A crystal with a chosen mean nearest-neighbour distance among crystals that contain magnesium

Here is how I searched the 12 crystals that contain magnesium for one with a mean nearest-neighbour distance of 1.9490 Å, to within 0.0400 Å. Each mean nearest-neighbour distance was calculated separately with PBEsol in VASP.

The mean atomic mass, which did not need calculating, is given for each candidate in the table below.

| candidate | structure | mean atomic mass (u) |
|---|---|---|
| MgPt | P2_13 | 109.69 |
| CsRbMg2I3Br3 | P-6m2 | 88.74 |
| Mg3ZnW4N8 | C2/m | 61.61 |
| Mg3WS6 | Fm-3m | 44.91 |
| Na2Mg2SiSe | Pmm2 | 33.61 |
| MgHg2O3 | P-3m1 | 78.91 |
| MgHfAl2O6 | P4/mmm | 35.28 |
| SrMgF4 | P4/nmm | 31.32 |
| MgCd3Se4 | P-43m | 84.68 |
| MgGe2O5 | P-1 | 31.20 |
| BaLi2MgAsPO8 | P3 | 29.24 |
| MgZn6O7 | R3m | 37.76 |

Among crystals that contain magnesium, a higher mean atomic mass has mostly gone with a larger mean nearest-neighbour distance in earlier results, which helped decide which candidate to try.

1. For MgGe2O5, the first one I calculated, the result was 1.8229 Å.
2. Being too low, the result pointed to a crystal with a higher mean atomic mass. That was MgZn6O7, at 37.76 u, with a result of 1.9724 Å.

This time the result was 1.9724 Å for MgZn6O7, close enough to 1.9490 Å, and two runs had been enough.